We look among 12 crystals of space group C2/m that contain carbon for a mean nearest-neighbour distance of 2.172 Å, within 0.020 Å. The mean nearest-neighbour distance is computed for a single candidate at a time, using PBEsol in VASP 6.6.1. One property is known from the start: the mean atomic mass. The table lists it for every candidate.

| candidate | mean atomic mass (u) |
|---|---|
| CaH2CClO3 | 17 |
| TiTa5C6 | 85 |
| BaC2 | 54 |
| Si5C | 25 |
| Sr2CN2Cl2 | 41 |
| Hf4Ta2NbC7 | 89 |
| ZrHfC2 | 73 |
| SiC | 20 |
| CeCO | 56 |
| Si2C3 | 18 |
| ZrTi2CrC4 | 36 |
| YCO | 39 |

A rule of thumb guides the next pick. In earlier results for crystals of space group C2/m that contain carbon, those with a higher mean atomic mass mostly have a larger mean nearest-neighbour distance.

Si2C3 comes first. It gives 1.721 Å. Too low. ZrHfC2 has a higher mean atomic mass, namely 73 u, so it comes next. It gives 2.313 Å. A straight line through the last two results puts the target at a mean atomic mass of about 60 u. Of the crystals left, CeCO comes closest, at 56 u. It gives 1.980 Å. So the search comes up empty. The wanted mean atomic mass should sit between 56 u and 73 u. That follows from the results so far and from the rule that guided the search. But none of the remaining candidates lies in that range. The closest was ZrHfC2, with 2.313 Å.